## Tuning the minimum direct gap of Mo4Te3SeS4 (Pm) by biaxial strain in the (001) plane

We search for the biaxial strain in the (001) plane that brings the minimum direct gap of Mo4Te3SeS4 (Pm) to 1.193 eV within 0.005 eV, using r2SCAN+D3(BJ) in VASP 6.6.1. Runs are available at -0.5, 0, +0.5 and +1 % and at no other setting.

The first run, at +1 %, gives 1.091 eV. Because the first run sits at an extreme setting and falls short of the target, every remaining candidate lies on one side of it. The next run uses +0.5 % and yields 1.132 eV.

The change points the right way but falls short. We go on to 0 % and obtain 1.166 eV. A straight line through the two latest points meets the target near −0.40 %. At −0.5 %, the closest available setting, we obtain 1.190 eV. The value is close enough to the target, so the search concludes after four runs.